# Looking through crystals of four elements for a target mean nearest-neighbour distance

To find, among 12 crystals of four elements, the one with a mean nearest-neighbour distance of 2.323 Å, within 0.030 Å, I calculated the candidates one by one using MS2 in VASP 6.6.1. The table below lists the mean atomic mass of each candidate, which was already known.

```
candidate	structure	mean atomic mass (u)
K3NaTe2O6	P-3	40.96
Al3SbAsP	Cm	51.43
Al2In2PN3	Pmm2	44.57
Co2NiRuSi8	C2/m	41.86
Cd5HgTe3S3	P3m1	103.47
CoRuSiGe	P4mm	65.18
ZrHClO	Pmm2	35.92
Sc8AlInN10	P-1	32.08
Al3InP3N	Pmm2	37.84
Zr2HfSiO8	C2/m	43.08
YSc8InN10	P-1	35.17
NbWSiGe	Pmm2	94.37
```

In earlier results for crystals of four elements, the ones with a higher mean atomic mass mostly have a larger mean nearest-neighbour distance too, so I picked candidates with that in mind.

To begin with I took Al3SbAsP, which gave 2.436 Å. Being too high, the result pointed to a crystal with a lower mean atomic mass. That was Co2NiRuSi8, at 41.86 u, with a result of 2.305 Å. That matches 2.323 Å, so this crystal is the one the search was after.